### Search over biaxial strain in the (0001) plane for a target volume per atom of Tl3Br2Cl (P-6m2)

At which biaxial strain in the (0001) plane does the volume per atom of Tl3Br2Cl (P-6m2) reach 37.39 Å³, within 0.10 Å³? Calculations with PBE in SIESTA 5.4.2 are used to find it. The available settings are -2.4, -1.2, 0, +1.2 and +2.4 %, and runs at any other setting are not possible.

The first run, at 0 %, gives 37.68 Å³.

The result so far is too high, and stretching a crystal usually gives it more volume. This points to -1.2 %. Result: 37.16 Å³.

The search ends without a match. Interpolating linearly between -1.2 % and 0 % puts 37.39 Å³ near -0.7 %, but no available setting lies there. -1.2 % comes closest, at 37.16 Å³.